The aim here is to find the biaxial strain in the (0001) plane at which the volume per atom of ScAlO3 (R3c) equals 10.395 Å³ to within 0.020 Å³. The calculations use MACE-MPA-0 as implemented in MACE 0.3.16. Calculations are available only at 0, +1, +2 and +3 %.

Beginning at +2 %, the calculation returns 10.276 Å³. It is known that stretching a crystal usually gives it more volume. Given a result that is too low, the search continued with +3 %, which gave 10.407 Å³. With this result inside the tolerance, the search is complete.